How the volume per atom of Ta3AlCo8 (C2/m) depends on pressure

The question is at which pressure the volume per atom of Ta3AlCo8 (C2/m) reaches 11.738 Å³, within 0.010 Å³. I answered it with PBEsol calculations in CP2K. At the moment the only settings I can compute are 0, 1.5, 3 and 4.5 GPa.

The first run, at 0 GPa, gives 11.809 Å³.

Right now the value is too high. Since pressure lowers the volume per atom, I moved to 1.5 GPa. The value there is 11.743 Å³. This is close enough to 11.738 Å³. The search ends after two runs.